## Finding the biaxial strain in its plane that gives PbI2 (single layer) a set film height

The question is which biaxial strain in its plane brings the film height of PbI2 (single layer) to 3.75 Å, within 0.01 Å. Each run uses CHGNet 0.3.0 in the chgnet package. Available settings for runs: -1, 0, +1 and +2 %, and none in between.

At -1 %, the result is 3.82 Å.

The first run used the extreme setting and gave a value that is too high, so only settings on one side remain. The next is 0 %, which gives 3.75 Å. That is close enough to 3.75 Å, within tolerance, so no further run is made.